Which of 12 crystals that contain indium has a band gap of 1.19 eV, within 0.06 eV? The band gap is calculated with PW91 in GPAW 26.7.0 for one candidate at a time. The structures used here had been relaxed beforehand with PBEsol. Already known for each candidate is the mean atomic mass, given in the following table.

\begin{tabular}{lr}
\hline
candidate & mean atomic mass (u) \\
\hline
GaIn2As2N (P3m1) & 77.2 \\
InCuAg2 (P3m1) & 98.5 \\
In2TeS (R-3m) & 97.3 \\
Sc2Al2GaInN6 (C2) & 34.4 \\
Al3GaIn2P6 (Cm) & 47.2 \\
InAlN2 (Pmn2\_1) & 42.5 \\
InAlSb2 (I-42d) & 96.3 \\
In8SiGeO16 (P-1) & 49.0 \\
In2CuAgCl8 (P-4) & 57.1 \\
In4PN3 (P3m1) & 66.5 \\
Sc2InN3 (P-3m1) & 41.1 \\
AlGaInN3 (Cmc2\_1) & 42.3 \\
\hline
\end{tabular}

Earlier results for crystals that contain indium show that those with a higher mean atomic mass mostly have a smaller band gap, which guides the choice among these candidates.

For In2TeS, the first candidate, the result is 0.00 eV.

That is too low, so a crystal with a lower mean atomic mass comes next: In2CuAgCl8, whose mean atomic mass is 57.1 u. It gives 1.09 eV.

On a straight line through the two latest results, the target lies near a mean atomic mass of 53.4 u. Among the remaining candidates, In8SiGeO16 (49.0 u) is closest and yields 1.16 eV.

Since this is within the tolerance of the target value, this crystal is the one that was looked for, found after three runs.